**Biaxial strain in the (0001) plane required for a specified maximum zone-centre phonon frequency without LO shift in TlBiS2 (R-3m)**

For TlBiS2 (R-3m), the biaxial strain in the (0001) plane is varied until the maximum zone-centre phonon frequency without LO shift equals 228.7 cm⁻¹ within 0.5 cm⁻¹. Each run is a PET-OMat-S calculation in UPET. Calculations can be carried out for -0.75, 0, +0.75 and +1.5 % only, and at no other setting.

Run 1 at 0 %: 235.9 cm⁻¹. Too high. To establish the direction, the next run is at -0.75 %, which gives 238.5 cm⁻¹. By a linear estimate, the target lies at about +2.08 %. Running at the nearest available setting, +1.5 %, gives 229.0 cm⁻¹. This is within tolerance of the target, and the search ends.

The table below lists every run described above, in order of execution.

\begin{tabular}{lr}
\hline
strain (\%) & max. phonon at Γ, no LO shift (cm⁻¹) \\
\hline
0 & 235.9 \\
-0.75 & 238.5 \\
1.5 & 229.0 \\
\hline
\end{tabular}